Here the task is to pick, out of 12 crystals that contain vanadium, one whose formation energy is -0.7879 eV/atom, within 0.0400 eV/atom. Each candidate is run separately with PBE+D3(BJ) in GPAW. Already known for every crystal is the mean atomic mass, given in the table below.

```json
[
  {"candidate": "VTeSe (R3m)", "mean atomic mass (u)": 85.8},
  {"candidate": "VMnS4 (P-6m2)", "mean atomic mass (u)": 39.0},
  {"candidate": "VWSe2S2 (P3m1)", "mean atomic mass (u)": 76.1},
  {"candidate": "VInP2Br2 (Pm)", "mean atomic mass (u)": 64.6},
  {"candidate": "VSbTe4 (P6_3/mmc)", "mean atomic mass (u)": 113.9},
  {"candidate": "Hf3VS8 (P2/m)", "mean atomic mass (u)": 70.2},
  {"candidate": "VTlP2Br2 (P-6m2)", "mean atomic mass (u)": 79.5},
  {"candidate": "TiVSe2S2 (P3m1)", "mean atomic mass (u)": 53.5},
  {"candidate": "HfNbVS6 (P3m1)", "mean atomic mass (u)": 57.2},
  {"candidate": "VMoTe2Se2 (P3m1)", "mean atomic mass (u)": 93.3},
  {"candidate": "VAlTe2Se2 (Pm)", "mean atomic mass (u)": 81.8},
  {"candidate": "VW3SeS7 (P3m1)", "mean atomic mass (u)": 75.5}
]
```

Among crystals that contain vanadium, a higher mean atomic mass mostly goes with a higher formation energy, at least in earlier results. That is a useful guide here.

First up is VTlP2Br2, which gives -0.3581 eV/atom. With the last result too high, HfNbVS6 follows (mean atomic mass 57.2 u, which is lower), and it gives -1.2250 eV/atom. The last two results, joined by a straight line, reach the target at a mean atomic mass of about 68.4 u. So next is Hf3VS8, with 70.2 u, giving -1.4674 eV/atom. Against expectation, Hf3VS8 lands further from the target, which shows that mean atomic mass isn't the only factor. With the last result too low, VWSe2S2 follows (mean atomic mass 76.1 u, which is higher), and it gives -0.8035 eV/atom. This crystal matches -0.7879 eV/atom within tolerance, which ends the search.